**Finding a target band gap among crystals of three elements**

The question was which of 14 crystals of three elements had a band gap of 1.65 eV, within 0.10 eV. We calculated the band gap one candidate at a time, with RPBE+D3 in PySCF. Before these calculations, the structures were relaxed with PBEsol. We already had the mean atomic mass of all candidates. Here it is.

| candidate | mean atomic mass (u) |
|---|---|
| InAlSb2 (F-43m) | 96.3 |
| Ga2CS (R3m) | 45.9 |
| Sr3PCl3 (Pm-3m) | 57.2 |
| Sr3NCl3 (Pm-3m) | 54.7 |
| Al4AsP3 (Cm) | 34.5 |
| InAlSb2 (P-4m2) | 96.3 |
| AlBN2 (P-4m2) | 16.5 |
| In2CS (R3m) | 68.4 |
| Sr3AsCl3 (Pm-3m) | 63.4 |
| Ga2AsP (P-4m2) | 61.3 |
| InAlSb2 (R3m) | 96.3 |
| Li4GeO4 (Cmcm) | 18.3 |
| InAlN2 (P3m1) | 42.5 |
| Sr3SbCl3 (Pm-3m) | 70.1 |

For crystals of three elements, earlier data linked mean atomic mass and band gap. A higher mean atomic mass mostly came with a smaller band gap. That guided which candidate we tried.

We started with AlBN2. It gave 3.13 eV. The result was above the target. We chose Ga2CS, whose mean atomic mass was higher at 45.9 u. It gave 0.92 eV. A straight line through the last two results put the target at a mean atomic mass of about 36.2 u. Of the crystals left, Al4AsP3 came nearest, with 34.5 u. It gave 1.62 eV. This was the one. It met the target of 1.65 eV, and the search ended after three runs.